### Searching among crystals that contain tungsten for a prescribed formation energy

Which of 11 crystals that contain tungsten has a formation energy of -2.1367 eV/atom, within 0.1000 eV/atom, is examined here with r2SCAN in VASP, the formation energy being calculated for one candidate at a time.

The following table lists the candidates together with their mean nearest-neighbour distance, taken from earlier calculations.

| candidate | mean nearest-neighbour distance (Å) |
|---|---|
| CrWO6 (Imma) | 1.74 |
| Ta3Nb4W (Pmmm) | 2.82 |
| Sr2MgWO6 (P4/mbm) | 2.06 |
| W2N (R-3m) | 2.17 |
| V3W2C5 (I-4m2) | 1.97 |
| TiCu2W (P4mm) | 2.59 |
| TiW2MoO8 (Cm) | 1.95 |
| WMo (CsCl type) | 2.73 |
| TaNbW2C2N2 (Pmm2) | 2.21 |
| LiWO3 (cubic perovskite) | 2.09 |
| PtW3 (Cu3Au type) | 2.80 |

Earlier results for crystals that contain tungsten show that those with a larger mean nearest-neighbour distance mostly have a higher formation energy. This trend was used to guide the choice of candidates.

For PtW3, the first crystal calculated, the formation energy comes out as 0.0255 eV/atom.

The value is too high, and LiWO3, having a smaller mean nearest-neighbour distance of 2.09 Å, is therefore examined. It gives -2.1858 eV/atom.

This crystal meets the target within the tolerance and is thus the one being looked for.